Problem: find the pressure for which the lattice parameter b of MgGeO2 (Amm2) is 3.007 Å, within 0.003 Å. Method: calculations with LDA, carried out in SIESTA. Keep in mind that the crystal can be computed at 0, 5, 10 and 15 GPa only.

A first run is made at 0 GPa, and it gives 3.073 Å. It is known that pressure usually shortens the lattice parameters. Since the value so far is too high, this points the search toward 5 GPa, and that setting gives 3.050 Å. A straight line through the last two runs reaches the target at about 14.3 GPa. The nearest available setting is 15 GPa, which gives 3.008 Å. That result is close enough to 3.007 Å, and the search stops after three runs.